The aim is to find the strain along [0001] under uniaxial stress that gives AlGa2P3 (P3m1) a density of 3.53 g/cm³, within 0.01 g/cm³. This is worked out with a series of calculations using PET-OMAD-S in UPET 0.3.1. The possible settings are -2, -1, 0, +1 and +2 %. Runs at other values are not an option.

At +2 %, the first calculation comes out at 3.51 g/cm³. With the current value too low, we can use a simple physical fact. Stretching a crystal usually lowers its density. Following this, the search moves to 0 % and obtains 3.55 g/cm³.

The linear estimate from the last two runs is about +1.0 %. The nearest setting to that is +1 %, and the run there gives 3.53 g/cm³. That is close enough, and the search ends.